The goal here is to find, among 13 films with (10-10) faces that contain silicon, a crystal with a work function of 4.939 eV, within 0.040 eV. Each candidate is calculated separately with PBEsol in the unnamed plane-wave code. Earlier calculations give the mean nearest-neighbour distance for every candidate, as shown in the following table.

\begin{tabular}{lrrr}
\hline
candidate & crystal structure & film & mean nearest-neighbour distance (Å) \\
\hline
Rh7Si2Pb5(10-10) & – & 11 Å, Si at the surface & 2.54 \\
Co2PdSi6(10-10) & P-3m1 & 13.1 Å & 2.28 \\
Pt2Si(10-10) & P-62m & 5.6 Å & 2.38 \\
Co2PtSi6(10-10) & P-3m1 & 13.2 Å & 2.28 \\
MnAl2Si(10-10) & P6\_3/mmc & 6.9 Å & 2.45 \\
MgSc2Cu3Si3(10-10) & – & 11 Å, Mg at the surface & 2.53 \\
LiSc2Cu3Si3(10-10) & – & 11 Å, Li at the surface & 2.50 \\
Ti2ReWSi2(10-10) & – & 8 Å, W at the surface & 2.49 \\
ZrReSi(10-10) & P-62m & 12.0 Å & 2.56 \\
ScCuSi(10-10) & – & 11 Å, Sc at the surface & 2.53 \\
TiReSi(10-10) & – & 8 Å, Re at the surface & 2.48 \\
Si3Ge6SnPb2(10-10) & P31m & 6.2 Å & 2.46 \\
Ti2CoReSi2(10-10) & – & 8 Å, Co at the surface & 2.40 \\
\hline
\end{tabular}

Among films with (10-10) faces that contain silicon, earlier results suggest that the work function is mostly smaller when the mean nearest-neighbour distance is larger. The search makes use of this trend.

First, we calculate LiSc2Cu3Si3(10-10). The result is 3.821 eV. The value lies below the target. We therefore choose a crystal with a smaller mean nearest-neighbour distance, namely Co2PdSi6(10-10) (2.28 Å), which gives 4.924 eV. This result meets the tolerance, so this crystal is the one we wanted.